The task is to find which of 12 crystals of the Cu3Au type has a maximum zone-centre phonon frequency without LO shift of 171 cm⁻¹, within 5 cm⁻¹. The maximum zone-centre phonon frequency without LO shift is calculated for one candidate at a time with PBE in CP2K 2026.2. The following table lists the mean nearest-neighbour distance for each candidate, taken from earlier calculations.

```
candidate  mean nearest-neighbour distance (Å)
Ni3Ge                                   2.5418
Ag3Pt                                   2.8989
NbW3                                    2.8813
AgPt3                                   2.8293
Pd3Ru                                   2.7676
NiAu3                                   2.8395
Cu3Pt                                   2.6423
NbCo3                                   2.5747
TiAl3                                   2.8135
Pt3Sn                                   2.8802
Pd3Ir                                   2.7742
ZnPt3                                   2.7811
```

Earlier results for crystals of the Cu3Au type show that those with a larger mean nearest-neighbour distance mostly have a lower maximum zone-centre phonon frequency without LO shift. The search uses this to choose the next candidate. The first candidate is Cu3Pt, with a maximum zone-centre phonon frequency without LO shift of 204 cm⁻¹. To lower the result, the search moves to a larger mean nearest-neighbour distance, choosing Pd3Ru (2.7676 Å). Its result is 219 cm⁻¹. The rule of thumb fails for Pd3Ru, whose result is further from the target. Other factors besides mean nearest-neighbour distance play a part, and the search continues. To lower the result, the search moves to a larger mean nearest-neighbour distance, choosing Pt3Sn (2.8802 Å). Its result is 165 cm⁻¹. With the value too low, NiAu3 follows, with a smaller mean nearest-neighbour distance of 2.8395 Å. It yields 167 cm⁻¹. With this value inside the tolerance, the crystal is the one sought, and the workflow finishes after four runs.